We screen 11 crystals of space group R-3c for a minimum direct gap of 2.1 eV, within 0.2 eV, calculating one candidate after another with PBE0@PBE in GPAW 26.7.0. Before the calculations, each structure was relaxed with PBEsol. The table lists the known mean atomic mass of every candidate.

```
candidate  mean atomic mass (u)
CdCO3                        34
LiNbO3                       30
AlInO3                       38
ZnCO3                        25
CdSe3C                       72
LiBiO3                       53
MgCO3                        17
Y2O3                         45
LiTaO3                       47
YAlSe3                       71
InF3                         43
```

For crystals of space group R-3c, earlier results show that a higher mean atomic mass mostly goes with a smaller minimum direct gap, and the choice of candidates follows this.

The search begins with InF3, at 7.1 eV. Too high, so we move to a higher mean atomic mass: CdSe3C, with 72 u, gives 2.1 eV. This lies within tolerance, so this crystal is the one sought.